Using r2SCAN in VASP, we calculate the Drude plasma energy of 10 crystals that contain aluminium one by one until one reaches 2.982 eV, within 0.100 eV.

The table below lists the Fermi velocity of each candidate, taken from earlier calculations.

| candidate | mean Fermi velocity (×10⁵ m/s) |
|---|---|
| AlWCO (P3m1) | 3.20 |
| AlRu (CsCl type) | 5.81 |
| AlMoN2 (P3m1) | 2.36 |
| AlWCN (P3m1) | 4.11 |
| TiAl2 (I4/mmm) | 4.82 |
| Al2Mo (P6/mmm) | 4.04 |
| AlCuPt2 (I4/mmm) | 10.09 |
| ZrAlCu2 (Heusler) | 7.71 |
| TiAl3 (P4/mmm) | 4.25 |
| HfAlNi2 (Heusler) | 3.97 |

Earlier data on crystals that contain aluminium show a tendency that helps here. Those with a higher Fermi velocity mostly also have a higher Drude plasma energy, and the next candidate is chosen accordingly.

The first calculation, for ZrAlCu2, gives a Drude plasma energy of 5.467 eV.

That is too high, so the next candidate has a lower Fermi velocity: AlWCN, with 4.11 ×10⁵ m/s. It gives 3.017 eV.

This crystal meets the target of 2.982 eV, and the search stops after two runs.